A screen of crystals that contain tantalum by density of states near the Fermi level

Our aim was to find a candidate among 12 crystals that contain tantalum with a density of states near the Fermi level within 0.02 states/eV per atom of 1.08 states/eV per atom. The calculations were done one crystal at a time in SIESTA with LDA. For the crystal structures we relied on a previous relaxation done with r2SCAN. We already have the mean atomic mass for all candidates. It is given in the following table.

| candidate | structure | mean atomic mass (u) |
|---|---|---|
| Ta4W | I4/m | 182 |
| Ba2TaFeO6 | P4/mmm | 61 |
| Ta2CN | P3m1 | 97 |
| TiTaAl2C4 | C2/m | 41 |
| ZrHf2TaN4 | P3m1 | 86 |
| ZrHfTa2NbC5 | Imm2 | 78 |
| TaNb4N5 | R-3m | 62 |
| Ta2NbRu3 | P4/mmm | 126 |
| ZrTaInC | P-6m2 | 100 |
| Ta2WMoC4 | Pmm2 | 86 |
| TaNbMo4 | Cmmm | 110 |
| Ta2N | P-31m | 125 |

To pick candidates, we used a trend from earlier results for crystals that contain tantalum. There, a higher mean atomic mass mostly comes with a higher density of states near the Fermi level. First we calculated Ta2CN: 0.62 states/eV per atom. This is lower than we want, so we went to Ta2NbRu3, whose mean atomic mass of 126 u is higher. We get 0.70 states/eV per atom. The value is below the target, so we picked Ta4W, which has a higher mean atomic mass (182 u). Its result is 1.08 states/eV per atom. So this is the crystal we were looking for.